## A target volume per atom among crystals that contain tin

Suppose we want a crystal with a volume per atom of 33.362 Å³, give or take 0.600 Å³, among 12 crystals that contain tin. We calculate the volume per atom of the candidates one by one with SevenNet-l3i5, using SevenNet 0.13.0. Here are the candidates with their mean atomic mass, which is known in advance.

\begin{tabular}{lr}
\hline
candidate & mean atomic mass (u) \\
\hline
Ca2NbSnO6 (P4/mmm) & 38.8 \\
GeSn4C3 (P-43m) & 72.9 \\
TaRuSn2O6 (Fm-3m) & 61.5 \\
Sc2Sn2O7 (Fd-3m) & 39.9 \\
TiSnO4 (Cmmm) & 38.4 \\
SrSn2PbO6 (Pmn2\_1) & 62.8 \\
SnPb3S4 (Cmmm) & 108.6 \\
Sr2TiSnO6 (I4/m) & 43.8 \\
SnTe (rock salt) & 123.2 \\
ZrSnO3 (cubic perovskite) & 51.6 \\
CsLuSn2O6 (I-42m) & 64.1 \\
BaSrZrSnO6 (F-43m) & 53.1 \\
\hline
\end{tabular}

A useful guide here comes from earlier results for crystals that contain tin. In these, a higher mean atomic mass is mostly found together with a larger volume per atom, and we chose candidates accordingly.

We start with ZrSnO3. Its volume per atom is 14.788 Å³. This is too low, so we next take a crystal with a higher mean atomic mass: SnTe, whose mean atomic mass is 123.2 u. It gives 32.961 Å³. That matches the target of 33.362 Å³, and so this crystal is the one sought. The search took two runs in total.